## TiN (rock salt): finding the biaxial strain in the (001) plane for a given in-plane stress

We seek the biaxial strain in the (001) plane at which TiN (rock salt) has an in-plane stress of 10.9 GPa (tolerance 1.0 GPa). The in-plane stress is calculated with RPBE, using SIESTA. We may carry out runs at -2, -1, +1 and +2 % and at no intermediate or additional settings.

Run 1 at -2 %: -14.0 GPa. The value so far is too low. Since more stretching needs more tensile stress, the next setting to try is +1 %, which gives 5.7 GPa. A straight line through the two latest results meets the target near +1.8 %, so the next run is at +2 %: 10.5 GPa. That is close enough to the target, so we stop here.